The aim is to find, among 11 crystals that contain ruthenium, one with a formation energy of −0.5534 eV/atom within 0.0300 eV/atom. Candidates are calculated one at a time with PBEsol in VASP.

Earlier calculations give the mean nearest-neighbour distance of each candidate, listed below.

```
candidate,structure,mean nearest-neighbour distance (Å)
Ta3Ru,P4/mmm,2.766
CuRu3,Cu3Au type,2.641
NiRu,P4/mmm,2.558
CoRu,NiAs type,2.535
HfPdRuSi2,I-4m2,2.454
Ti3Ru5,Im-3m,2.631
NbRu6Mo,P-6m2,2.679
Ta3Ru2W,P4/mmm,2.722
Ni2PtRu3Si3,Amm2,2.316
TiRuMo2N2,Imm2,2.057
FeRuTe4,P2/m,2.544
```

The choice is guided by earlier results for crystals that contain ruthenium: in these, a larger mean nearest-neighbour distance mostly accompanies a higher formation energy.

For the first candidate, Ta3Ru2W, the formation energy is found to be −0.2719 eV/atom. The result exceeds the target, so the search turns to a smaller mean nearest-neighbour distance. With NiRu, whose mean nearest-neighbour distance is 2.558 Å, the value is 0.1641 eV/atom. Contrary to expectation, the result for NiRu moved away from the target. This shows that the mean nearest-neighbour distance alone is not decisive. The search proceeds. Since the result is too high, TiRuMo2N2 is chosen next for its smaller mean nearest-neighbour distance of 2.057 Å. The result is −0.5982 eV/atom. This is too low, so a crystal with a larger mean nearest-neighbour distance is taken next: Ni2PtRu3Si3, whose mean nearest-neighbour distance is 2.316 Å. It gives −0.5531 eV/atom. With the target at −0.5534 eV/atom, this result is close enough, and the search concludes with this crystal.